Using MACE 0.3.16 with MACE-MPA-0, we looked for the pressure at which Ti (hcp) attains a change in volume per atom of −7.0 %, accepting results within 0.3 %. Runs are available at 4, 8, 12 and 16 GPa and at no other settings.

The first run, at 16 GPa, gives −8.8 %. Because the first run was already at a limit of the range and came out too low, the remaining choices all fall on one side. 8 GPa was next in line and produced −4.8 %. A straight line through the last two runs reaches the target at about 12.4 GPa. The nearest available setting is 12 GPa, which gives −6.9 %. That result lies within the tolerance, and no further runs were needed. The search took three runs in total.